**Matching a chosen substitution energy within molybdenum-doped crystals**

Aim: among 13 molybdenum-doped crystals, find one with a substitution energy of 0.60 eV, within 0.10 eV. Candidates are calculated one by one with MACE-MPA-0 in MACE.

Each candidate has a known distance to the site's neighbours from earlier calculations. They are as follows.

\begin{tabular}{lrrr}
\hline
candidate & crystal structure & defect & mean distance to neighbours (Å) \\
\hline
MgCr5Se8 & F-43m & Mo-doped, cell of 28 atoms & 2.461 \\
NbAlFe2 & Heusler & Mo-doped, cell of 32 atoms & 2.540 \\
WB4 & Immm & Mo-doped, +1.5\% biaxial strain in the (001) plane, cell of 30 atoms & 2.280 \\
VIr & P4/mmm & Mo-doped, cell of 32 atoms & 2.714 \\
ZrWN2 & P-6m2 & Mo-doped, cell of 32 atoms & 2.480 \\
ZrHfN2 & P-6m2 & Mo-doped, cell of 36 atoms & 2.276 \\
V3Pt & Pm-3n & Mo-doped, cell of 32 atoms & 2.820 \\
TaRe2 & I4/mmm & Mo-doped, cell of 27 atoms & 2.743 \\
Ti3WC4 & R-3m & Mo-doped, cell of 32 atoms & 2.164 \\
TaSi3C4 & P3m1 & Mo-doped, cell of 32 atoms & 2.030 \\
Re & hcp & Mo-doped, cell of 36 atoms & 2.800 \\
NbCrN & P4/nmm & Mo-doped, cell of 24 atoms & 2.097 \\
VCoSb & half-Heusler & Mo-doped, cell of 24 atoms & 2.501 \\
\hline
\end{tabular}

For molybdenum-doped crystals, earlier results link a larger distance to the site's neighbours with a lower substitution energy in most cases. That trend steers the choice of candidate.

Mo-doped V3Pt is calculated first and gives 0.33 eV. Since the value is too low, Mo-doped TaRe2 is chosen for its smaller distance to the site's neighbours of 2.743 Å. Its result is −0.37 eV. The result for Mo-doped TaRe2 moved away from the target, against the rule of thumb. So distance to the site's neighbours is not all that counts. The search continues. Since the value is too low, Mo-doped VCoSb is chosen for its smaller distance to the site's neighbours of 2.501 Å. Its result is 0.89 eV. Linear estimate from the last two results: a distance to the site's neighbours of about 2.557 Å. The closest remaining candidate is Mo-doped NbAlFe2, at 2.540 Å. It gives 0.86 eV. That is too high, so next comes a crystal with a larger distance to the site's neighbours: Mo-doped VIr, at 2.714 Å. It gives 0.53 eV. This is the crystal in question, and the search ends.